## Locating, among films with (10-10) faces, a crystal of given ionisation energy

Among 17 films with (10-10) faces, I looked for one with an ionisation energy of 4.85 eV within 0.10 eV, calculating the ionisation energy with HSE06@PBE in GPAW for one candidate at a time. All calculations start from structures that I relaxed previously with PBEsol.

Earlier calculations provide the band gap for each of the candidates. These values are collected in the table below.

| candidate | crystal structure | film | band gap (eV) |
|---|---|---|---|
| BP(10-10) | wurtzite | 11.0 Å | 1.272 |
| BaCl2(10-10) | P-62m | 20.8 Å | 5.932 |
| NaLi2H3(10-10) | P-3m1 | 13.1 Å | 3.795 |
| Li2HCl(10-10) | R-3m | 4.8 Å | 4.501 |
| ZnTe(10-10) | P6_3mc | 3.7 Å | 2.867 |
| BaCa2F6(10-10) | P-3m1 | 3.5 Å | 7.910 |
| CaLiP(10-10) | P-62m | 18.0 Å | 1.617 |
| GaN(10-10) | – | 14 Å, Ga at the surface | 2.897 |
| Al6SbAs3P2(10-10) | P31m | 12.0 Å | 2.200 |
| CdTe(10-10) | wurtzite | 11.9 Å | 1.952 |
| BN(10-10) | wurtzite | 8.8 Å | 5.223 |
| SiGe3(10-10) | P6_3mc | 6.9 Å, H-capped | 1.684 |
| AlP(10-10) | wurtzite | 10.0 Å | 2.588 |
| Ba3ICl5(10-10) | – | 14 Å, I at the surface | 4.610 |
| MgZnO2(10-10) | R-3m | 4.3 Å | 2.519 |
| MgSe(10-10) | wurtzite | 11.0 Å | 3.589 |
| Ga5InAs6(10-10) | P31m | 6.1 Å | 1.507 |

Among films with (10-10) faces, a larger band gap has in earlier calculations mostly gone together with a higher ionisation energy, and I relied on this to choose the next candidate.

I began with MgZnO2(10-10) and found an ionisation energy of 5.53 eV.

The value exceeds the target. I therefore chose a candidate with a smaller band gap, namely CaLiP(10-10) (1.617 eV), and obtained 3.30 eV.

A straight line through the last two results puts the target at a band gap of about 2.244 eV. Of the remaining candidates, Al6SbAs3P2(10-10) comes closest, at 2.200 eV, and it gave 5.77 eV.

A linear estimate from the last two results places the target near a band gap of 1.983 eV. The nearest remaining candidate is CdTe(10-10), with 1.952 eV, which gave 5.67 eV.

With the result too high, I selected SiGe3(10-10), which has a smaller band gap of 1.684 eV. It yielded 4.91 eV.

This crystal is therefore the one I was looking for.